### Picking one of the crystals that contain bismuth by its maximum atomic spin moment

The task is to find, among 14 crystals that contain bismuth, a crystal whose maximum atomic spin moment is 4.16 μB to within 0.20 μB. Each candidate is calculated in turn with PBE+U, using VASP.

For every candidate the volume per atom is known from earlier calculations, and the table below summarises these values.

```
candidate,structure,volume per atom (Å³)
K3V2BiO8,P-3m1,17.80
VCrBiO6,P4_2nm,11.71
SrGdBi3,Pnna,33.78
MnBi3O6,P31c,15.77
MnBi2O2F5,P-1,13.68
Gd8BiSb5,I-4,29.50
Mn3Bi2O8,Cmce,13.05
CoNiBi2O6,C2/c,11.78
Al2Ni2Bi2O9,Pbam,12.74
Fe3BiF12,Im-3m,17.03
Mn3Tl2BiO8,R-3m,14.40
Na2Fe2Bi2O7,P-3m1,19.00
EuPt5Bi,R-3,19.76
Eu3In3Bi4,I-43d,34.07
```

Among crystals that contain bismuth, earlier results show that the maximum atomic spin moment is mostly larger when the volume per atom is larger, which gives us a sensible order in which to test the candidates. We start with Al2Ni2Bi2O9, whose maximum atomic spin moment comes out as 1.26 μB. The result lies below the target. Following the rule of thumb, we pick a crystal whose volume per atom is larger, namely EuPt5Bi (19.76 Å³), and obtain 6.69 μB. From the last two results, a linear estimate gives a volume per atom of roughly 16.49 Å³. Among the candidates left, Fe3BiF12 is nearest with 17.03 Å³. The result is 4.44 μB. A straight line through the last two results puts the target at a volume per atom of about 16.69 Å³. Nearest remaining: MnBi3O6 (15.77 Å³), which gives 4.12 μB. With this result the search is over, because this crystal is the one being sought.